# Finding the biaxial strain in the (0001) plane that gives Ga3InSe3S (P3m1) a wanted mean nearest-neighbour distance

Question: what biaxial strain in the (0001) plane gives Ga3InSe3S (P3m1) a mean nearest-neighbour distance of 2.471 Å, within 0.002 Å? Runs at several settings with PBE+D3(BJ) in the unnamed plane-wave code answer it. The available settings are -2, -1, 0, +1 and +2 %. Runs at other values are not possible.

We start at −1 % and obtain 2.480 Å.

So far the result is too high. From physics we know that stretching a crystal usually moves its atoms apart. Following that, the next run is at −2 %, which gives 2.471 Å.

With this, the target 2.471 Å is met within the tolerance. The search is complete.